Using PET-MAD-S 1.6 in UPET, I search for the biaxial strain in the (010) plane at which the mean nearest-neighbour distance of CsGaTe2 (C2/c) equals 2.9173 Å, within 0.0020 Å. For this question, I am limited to -3, -2, -1 and 0 %.

My first run is at 0 %. The result is 2.9429 Å.

My result is too high at this point. Since stretching a crystal usually moves its atoms apart, the next setting should be −2 %. It gives 2.9175 Å. That meets the tolerance, and the search is complete.